# Searching crystals of space group R3m for a wanted effective hole mass

The task was to find a crystal with an effective hole mass of 0.79 mₑ, within 0.02 mₑ, among 9 crystals of space group R3m. Calculations used rSCAN in GPAW, one crystal after another. The geometries came from an earlier relaxation with PBEsol.

Earlier work had computed the minimum direct gap for all candidates. The values follow.

| candidate | minimum direct gap (eV) |
|---|---|
| AlBSbAs | 1.444 |
| ZrSiC2 | 1.263 |
| Sb3AsS3 | 2.075 |
| GaAlN2 | 3.361 |
| ScInN2 | 1.715 |
| ScGaN2 | 2.829 |
| InAlN2 | 1.243 |
| Bi3AsS3 | 1.670 |
| Tl3AsS3 | 0.989 |

The choice followed earlier results for crystals of space group R3m. In these, the effective hole mass was mostly larger where the minimum direct gap was larger.

We started with Sb3AsS3. It gave 1.09 mₑ. Too high. The next candidate needed a smaller minimum direct gap. ZrSiC2 had 1.263 eV and gave 0.78 mₑ. ZrSiC2 gave 0.78 mₑ. That met the target of 0.79 mₑ, after two runs.